The aim is to find the biaxial strain in the (010) plane at which ScAlN2 (Cm) has an effective hole mass of 2.834 mₑ, to within 0.010 mₑ. I use r2SCAN in VASP 6.6.1. I can run calculations only at the following settings: -1.5, -1, -0.5 and 0 %.

I start at -0.5 % and obtain 2.784 mₑ. Too low so far. I probe 0 % to see which way the value moves, and obtain 2.837 mₑ. This result lies within the tolerance of the target, and I stop after two runs.